Searching crystals that contain aluminium for a target minimum direct gap

The question here is which of the 10 crystals that contain aluminium comes to a minimum direct gap of 3.817 eV, to within 0.100 eV. Calculations are done one candidate at a time, with mTASK in VASP. Geometry relaxation was done separately with HSE06, and the resulting structures were used as they stood. Each candidate's mean atomic mass, known in advance, is as follows.

\begin{tabular}{lrr}
\hline
candidate & structure & mean atomic mass (u) \\
\hline
AlAuHg2S4 & I-42m & 94 \\
AlCuO2 & R-3m & 31 \\
SrZrAl2O6 & R32 & 33 \\
AlAgSe2 & I-42d & 73 \\
ScAl3N4 & P-43m & 23 \\
NaAlHg2S4 & I-42m & 72 \\
AlAgHg2S4 & I-42m & 83 \\
ZrAl2PbO6 & R32 & 45 \\
BaZrAl2O6 & R32 & 38 \\
ZnAlPS & R3m & 39 \\
\hline
\end{tabular}

For crystals that contain aluminium, earlier results link a higher mean atomic mass to a smaller minimum direct gap in most cases, so candidates were chosen with this in mind.

1. First candidate: NaAlHg2S4, 2.258 eV.
2. As the result falls short of the target, the next candidate has a lower mean atomic mass. ZnAlPS (39 u) yields 3.788 eV.

The search ends with this crystal, whose result is within the tolerance.